Among 8 crystals of two elements, I want the one whose maximum zone-centre phonon frequency without LO shift comes to 209.26 cm⁻¹ within 3.00 cm⁻¹. The maximum zone-centre phonon frequency without LO shift is calculated with r2SCAN in the unnamed code, candidate by candidate.

Table of bulk modulus for the candidates, taken from earlier calculations:

| candidate | structure | bulk modulus (GPa) |
|---|---|---|
| WMo | CsCl type | 297 |
| InSb | zinc blende | 44 |
| InAs | zinc blende | 58 |
| InBi | zinc blende | 36 |
| AuSn | NiAs type | 85 |
| NbMo | CsCl type | 224 |
| CdS | zinc blende | 61 |
| PbS | rock salt | 58 |

Among crystals of two elements, a higher bulk modulus has mostly gone with a higher maximum zone-centre phonon frequency without LO shift in earlier results, so I let the bulk modulus guide my choice. The first crystal I calculate is CdS, with a maximum zone-centre phonon frequency without LO shift of 228.04 cm⁻¹. Too high, so next a crystal with a lower bulk modulus: InBi, at 36 GPa. It gives 144.19 cm⁻¹. The result is too low. Next is InAs, with a bulk modulus of 58 GPa, which is higher. It gives 210.03 cm⁻¹. That is the one. I stop here.